### Screening crystals that contain zinc for a chosen volume per atom

Which of 13 crystals that contain zinc has a volume per atom of 31.09 Å³, within 0.60 Å³? The volume per atom is calculated with PBE+rVV10L in VASP, one candidate at a time. The mean atomic mass of each candidate is already known:

```
candidate	mean atomic mass (u)
ZnGeAs2 (I-42d)	72
Zn2NCl (P3m1)	45
LaZn (CsCl type)	102
Zn2AsBr (R3m)	71
ZnCrInFe (P4mm)	72
ZrZnP (P-62m)	63
SrZn2As2 (P-3m1)	74
Zn2BiBr (R3m)	105
ZnGeAs2 (R3m)	72
ZnNi (CsCl type)	62
ZnHF (half-Heusler)	28
ZnSnO3 (R-3)	46
ZnPt3 (Cu3Au type)	163
```

The choice is guided by earlier results for crystals that contain zinc: where the mean atomic mass is higher, the volume per atom is mostly larger as well. First comes SrZn2As2, which gives 22.66 Å³. Too low. Moving to a higher mean atomic mass, the next candidate is Zn2BiBr (105 u), which yields 31.42 Å³. Being close enough to 31.09 Å³, this crystal ends the search.